## Finding the strain along [1-100] under uniaxial stress at which GaSe (R3m) reaches a target volume per atom

Using HSE06+D3 in VASP, I look for the strain along [1-100] under uniaxial stress at which GaSe (R3m) reaches a volume per atom of 25.220 Å³, within 0.009 Å³. Available settings: 0, +0.8, +1.6 and +2.4 %. Calculations at other settings are not possible.

My first run is at +2.4 %. It gives 25.240 Å³. Result so far: too high. It is known that stretching a crystal usually gives it more volume, which points to +1.6 %. That run gives 25.218 Å³.

That is within the tolerance, so the search ends here. Exactly 25.220 Å³ would lie at roughly +1.673 %, interpolating between runs.